## Setting the strain normal to the plane of SiO2 (C2) by adjusting the biaxial strain in the (001) plane

I ask at which biaxial strain in the (001) plane the strain normal to the plane of SiO2 (C2) reaches -1.6 %, within 0.2 %, and answer this with BKS calculations in LAMMPS. The settings available to me were -1.5, -0.75, +0.75 and +1.5 %, and I have no results in between.

At +0.75 %, the first calculation yields -0.8 %.

At this point my result was too high. It is known that a crystal that is stretched in a plane usually gets thinner across it, so the next setting I chose was +1.5 %, and it yielded -1.6 %. This is close enough to -1.6 % to meet the tolerance, and I stopped there.